Hf3TiN4 (Pm-3m): biaxial strain in the (111) plane required for a given density

The aim was to find the biaxial strain in the (111) plane at which the density of Hf3TiN4 (Pm-3m) reached 12.038 g/cm³, within 0.030 g/cm³. This was determined by calculations with r2SCAN in VASP. The available settings were limited to -1, 0, +1 and +2 %, and no runs were made at other values.

The first run, at 0 %, gave 11.973 g/cm³. It was known that stretching a crystal usually lowers its density. As the value was too low, -1 % was chosen next, and it gave 12.114 g/cm³. Neither -1 % nor 0 % gave a result within the tolerance, although the two settings were neighbours and their results enclosed the target of 12.038 g/cm³. Of the two, 0 % was closer, with 11.973 g/cm³. The target would have been reached at about -0.5 % on a straight line between them.